In this exercise, we search 10 crystals that contain tellurium for one with a band gap of 1.71 eV, to within 0.07 eV. Each candidate is calculated separately with LDA+U in VASP. The structures used here come from an earlier relaxation with r2SCAN. The following table gives the known mean atomic mass for each candidate.

```
candidate            mean atomic mass (u)
Mg2TeSe (I-42d)                     63.80
Cu2SnTe3 (Imm2)                    104.77
Mg3ZnTe2Se2 (C2)                    68.93
Zn2TeSe (I-42d)                     84.33
MgZnTeSe (Cc)                       74.06
Ti3Ag2P6TeO24 (R3)                  29.35
MgZn3Te2Se2 (C2)                    79.20
Zn3Cd2Te4Se (R3m)                  101.03
Ti3CuAgP6TeO24 (R3)                 28.12
Ti3Cu2P6TeO24 (R3)                  26.89
```

Among crystals that contain tellurium, earlier results show the band gap mostly falling as the mean atomic mass rises: a higher mean atomic mass usually means a smaller band gap. This guides the search.

Starting with Mg2TeSe, we get a band gap of 2.13 eV. Too high. Next is MgZn3Te2Se2, whose mean atomic mass is higher, at 79.20 u. Its result is 1.46 eV. A linear estimate gives a mean atomic mass of about 73.45 u for the target. The nearest remaining candidate is MgZnTeSe (74.06 u), which gives 1.72 eV. We are within the tolerance now, so the search stops here with this crystal after three runs.